Goal: find the biaxial strain in the (110) plane at which RbCdF3 (cubic perovskite) has a density of 4.494 g/cm³ within 0.006 g/cm³, using RPBE calculations in GPAW. Sampling is restricted to -2.25, -1.5, -0.75 and 0 %, with nothing in between.

Starting at −2.25 % yields 4.535 g/cm³. The value so far is too high. Since stretching a crystal usually lowers its density, the next run moves to −0.75 %, which gives 4.460 g/cm³.

From the last two results, a straight line suggests roughly −1.43 %. The nearest choice is −1.5 %, which gives 4.497 g/cm³. This falls within the tolerance, so the search for 4.494 g/cm³ ends with three runs.